Controlling the volume per atom of Si (diamond) with the share of Si replaced by Ge

Using the unnamed code with r2SCAN, we search for the share of Si replaced by Ge at which the volume per atom of Si (diamond) equals 22.81 Å³ to within 0.10 Å³. Only the following settings can be computed: 0, 25, 50, 87.5 and 100 %.

We start with 87.5 % and obtain 22.44 Å³. We are too low so far, but one point alone does not show the direction. A run at 50 % gives 21.32 Å³. Fitting a straight line to the last two points, we expect the target at roughly 100 %. The closest available choice, 100 %, yields 22.85 Å³. That lies close enough to the target of 22.81 Å³, and the search is complete after three runs.